We searched for the pressure at which NbWAsP3 (Cm) had a lattice parameter a of 8.743 Å, allowing a deviation of 0.009 Å. All runs used PBEsol in GPAW 26.7.0. We could only run calculations at 0, 4, 8 and 16 GPa, so we limited the search to these settings.

The first run, at 16 GPa, gave 8.618 Å. At this point the value was too low. We knew that pressure usually shortens the lattice parameters, so we chose 4 GPa as the next setting, on the side that this pointed to. It gave 8.741 Å. That was close enough, and the search ended here.